Using PW91 in SIESTA 5.4.2, we calculate the formation energy of 15 crystals that contain magnesium one at a time until one comes to −0.812 eV/atom, within 0.080 eV/atom.

The mean nearest-neighbour distance of each candidate is known from earlier calculations and is listed below.

```
candidate    structure  mean nearest-neighbour distance (Å)
Mg5Zn3S8           R3m                                2.595
Mg2AsI            P3m1                                2.746
Mg2ZnO3           Immm                                2.135
Mg3As2           P-3m1                                2.704
Li2MgPb       P6_3/mmc                                2.885
MgReBiSb        I4/mmm                                2.951
MgPtAs2            R3m                                2.467
MgCd2Te3          P3m1                                2.831
Mg5Zn3Se8          R3m                                2.727
MgCd2S3           P3m1                                2.510
MgZnO2            R-3m                                2.139
Mg5Au              R32                                3.037
MgCd4Te2Se3        R3m                                2.713
MgCd2Se3          P3m1                                2.630
Mg2Zn2SnO5         R3m                                2.038
```

Earlier results for crystals that contain magnesium show that those with a larger mean nearest-neighbour distance mostly have a higher formation energy. This guides the choice of the next candidate.

The search begins with MgReBiSb, which gives 0.414 eV/atom. Too high. The next candidate, MgCd2S3, has a smaller mean nearest-neighbour distance (2.510 Å) and gives −1.033 eV/atom. Fitting a straight line to the last two results gives a mean nearest-neighbour distance of about 2.577 Å for the target. The best match left is Mg5Zn3S8, with 2.595 Å, and it gives −1.207 eV/atom. Here the rule of thumb fails, since Mg5Zn3S8 moves the result away from the target. We bear in mind that the mean nearest-neighbour distance is not all that counts and continue. To bring the value up, we pick Mg2AsI, whose mean nearest-neighbour distance of 2.746 Å is larger. This yields −0.861 eV/atom. Since the result lies within the tolerance, this is the crystal sought and no further candidates need checking.